# Screening crystals of space group I4/mmm by volume per atom

Which of 16 crystals of space group I4/mmm has a volume per atom of 14.329 Å³, within 0.700 Å³? We answer this by calculating the volume per atom with MACE-MPA-0 in MACE, one candidate after the other.

We already have the mean atomic mass for all candidates, as listed here.

| candidate | mean atomic mass (u) |
|---|---|
| HfV3N4 | 48.42 |
| Sc2FeGe2Sn4 | 85.10 |
| FeCo4 | 58.32 |
| Ba3Au2O6 | 81.99 |
| NbGe2 | 79.39 |
| Si2Sn | 58.29 |
| Li2MgNb2O7 | 28.00 |
| LuPd2Si2 | 88.80 |
| LuC2 | 66.33 |
| InS | 73.44 |
| SrLi2Ta2Se7 | 84.68 |
| Sn4PbTe4Se | 127.14 |
| NbAl5Ir2 | 76.53 |
| Ti2Nb2C3N | 41.45 |
| Mg3Br4F2 | 47.84 |
| Al2Cu | 39.17 |

In earlier results for crystals of space group I4/mmm, the volume per atom has mostly been larger where the mean atomic mass is higher, so the mean atomic mass serves as a guide for picking candidates. Our first calculation, for Ba3Au2O6, gives a volume per atom of 17.566 Å³. The target lies below this result, so the search continues with InS, which has a lower mean atomic mass of 73.44 u. It yields 29.309 Å³. Against the rule of thumb, InS takes us further from the target. Clearly other factors matter besides the mean atomic mass, so the search continues. Since the value is too high, we pick Li2MgNb2O7, whose mean atomic mass is lower at 28.00 u. The calculation gives 12.183 Å³. From a straight line through the last two points, the target should lie near a mean atomic mass of 33.69 u. Among the remaining candidates, Al2Cu (39.17 u) is closest, and it yields 14.597 Å³. Its result is within the tolerance, so the search stops here with this crystal as the answer.